The question is at which biaxial strain in the (100) plane the in-plane stress of Sb2S3 (Pnma) comes to −1.3 GPa, within 0.1 GPa. It was answered by calculations with MACE-MPA-0+D3(BJ) using MACE. Runs are restricted to the settings -1.5, -0.75, +0.75 and +1.5 %.

Initially, a value of 1.1 GPa was obtained at +1.5 %. The result up to this point was too high. This, together with the fact that more stretching needs more tensile stress, led to −0.75 % being calculated next, and −0.6 GPa was obtained. A linear estimate from the last two runs places the target near −1.68 %. The run was made at −1.5 %, the closest setting available, and gave −1.3 GPa. The value agrees with the target of −1.3 GPa within the tolerance, and the search was therefore stopped after three runs.

A complete list of the runs, arranged in order of execution, is given in the following table.

```
strain (%)  in-plane stress (GPa)
1.5                           1.1
−0.75                        −0.6
−1.5                         −1.3
```